The task is to find the biaxial strain in the (110) plane at which Be2C (antifluorite) has a volume per atom of 6.792 Å³, to within 0.010 Å³. The answer is sought through PBEsol calculations in VASP. The available runs are limited to the settings 0, +0.8, +1.6 and +2.4 %.

The first calculation, at 0 %, yields 6.698 Å³. The search has so far produced a value that is too low. Because stretching a crystal usually gives it more volume, it proceeds to +1.6 %, where the result is 6.891 Å³. Linear estimation from the last two runs suggests +0.78 %. Taking the nearest available setting, +0.8 %, one obtains 6.794 Å³. The result meets the target within the tolerance, and the search stops here, after three runs.

The following table gives every run, in the sequence in which it was performed.

<table>
<tr><th>strain (%)</th><th>volume per atom (Å³)</th></tr>
<tr><td>0</td><td>6.698</td></tr>
<tr><td>1.6</td><td>6.891</td></tr>
<tr><td>0.8</td><td>6.794</td></tr>
</table>